Sought here is the biaxial strain in the (0001) plane that gives In4SbP2N (R3m) a volume per atom of 25.827 Å³ within 0.030 Å³. The values come from PET-OMat-S in UPET. Sampling is restricted to -0.5, 0, +0.5 and +1 %, with nothing in between.

A first calculation at +0.5 % returns 25.989 Å³. It is known that stretching a crystal usually gives it more volume. With the current value too high, that points to −0.5 %, and the run there gives 25.639 Å³. By a linear estimate, the target lies at about +0.04 %. Running at the nearest setting, 0 %, yields 25.811 Å³. The target of 25.827 Å³ is met within the tolerance, and the search is complete after three runs.